**Setting the mean nearest-neighbour distance of Ga3P2N (I-4m2) by varying the biaxial strain in the (001) plane**

The task is to find the biaxial strain in the (001) plane that brings the mean nearest-neighbour distance of Ga3P2N (I-4m2) to 2.206 Å, within 0.001 Å. Each run is a calculation with PET-OMat-S in UPET. Only the settings -0.75, 0, +0.75 and +1.5 % can be computed. Values between them are not available.

A first calculation at 0 % yields 2.213 Å. So far the result is too high. It is known that stretching a crystal usually moves its atoms apart. The search therefore moves to -0.75 %. The value there is 2.207 Å. That value falls within the tolerance, and the search stops here.